### Screening crystals that contain titanium for a specified formation energy

The question in this section is which of 12 crystals that contain titanium has a formation energy of -0.7431 eV/atom, to within 0.0900 eV/atom. The formation energy was calculated one candidate at a time with PBE in GPAW. The mean nearest-neighbour distance of each candidate is already known from earlier calculations and is listed in the table below.

```
candidate,mean nearest-neighbour distance (Å)
Li2TiWO6 (R3),1.9051
ZrTi2PbS6 (P4/mmm),2.5402
TiNb3Ru4 (Cmmm),2.6814
TiSb (rock salt),2.7980
TiPtRuSi2 (I-4m2),2.4645
TiTa2Al9 (Fmmm),2.7154
TiSnO4 (Pmn2_1),2.0086
Ti3MoSi4 (Pm),2.4771
Ti3Zn (Pmm2),2.8120
TiAl6Mo (P4/mmm),2.6990
TiMo2 (CdI2 type),2.7065
Ti2Pt2SiGe (R3m),2.5515
```

Previous results indicate that, for crystals that contain titanium, those with a larger mean nearest-neighbour distance tend to have a higher formation energy as well. I used this to select the candidates.

1. The search started with TiNb3Ru4, giving a formation energy of -0.3461 eV/atom.
2. The value is above the target, so the next candidate has a smaller mean nearest-neighbour distance. This is ZrTi2PbS6 (2.5402 Å), which gives -0.7857 eV/atom.

The result is within the tolerance of the target, which means this is the crystal being looked for. The search took two runs.